The question was at which biaxial strain in the (100) plane the maximum zone-centre phonon frequency without LO shift of Mg2ZnCdO4 (P4/mmm) reached 546 cm⁻¹, within 2 cm⁻¹. We answered it with MACE-MPA-0 calculations in MACE. We could run the calculations at -1.5, -1, -0.5 and 0 % and at no other settings.

We started at -1.5 %. The result was 573 cm⁻¹. The first run had used the setting at one end of the range. Its result was too high. Only settings on one side were left. The next was -1 %. It gave 560 cm⁻¹. The linear estimate from the last two runs was about -0.46 %. The nearest setting we could use was -0.5 %. There the value was 547 cm⁻¹. That fell within the tolerance. No further run was needed.